At which biaxial strain in the (100) plane does the density of La2AlCoO6 (P4/mmm) come to 6.74 g/cm³, within 0.01 g/cm³? I answered this with MACE-MPA-0 calculations in MACE 0.3.16. Runs can be done at -1, 0, +1 and +2 % and at no other setting.

My first run was at +2 %. It gave 6.57 g/cm³.

At this point the result was too low. It is known that stretching a crystal usually lowers its density, and that told me which side to search on. The next setting was 0 %, with a result of 6.74 g/cm³. Since this lies within the tolerance, no further runs were needed. The search took two runs in total.